Which of these 11 crystals that contain tellurium has an effective hole mass of 0.219 mₑ, within 0.010 mₑ? We calculate the effective hole mass for one candidate at a time, using AM05 in SIESTA 5.4.2.

From earlier calculations we already know the minimum direct gap of each candidate. Here they are:

```
candidate             minimum direct gap (eV)
SnPb3Te4 (P4/mmm)                       0.372
SrTe (rock salt)                        2.785
NaLiHgTe2 (P-4m2)                       0.464
NaAl2AgTe4 (I-4)                        1.575
Na2Te (antifluorite)                    2.144
AlCd2AgTe4 (I-42m)                      0.982
NaBiTeSe (P3m1)                         0.939
PbTe (rock salt)                        0.805
AlCd2CuTe4 (I-42m)                      0.912
TlBiTeSe (C2/m)                         0.347
AlCd2AuTe4 (I-42m)                      0.494
```

To choose well, we use what earlier results show for crystals that contain tellurium, namely that a larger minimum direct gap mostly comes with a larger effective hole mass.

The first candidate is AlCd2AgTe4, which gives 0.247 mₑ. To bring the value down, we go to a crystal with a smaller minimum direct gap: AlCd2CuTe4, at 0.912 eV. This gives 0.219 mₑ. This is the one we were after, with the target of 0.219 mₑ met, and the search ends after two runs.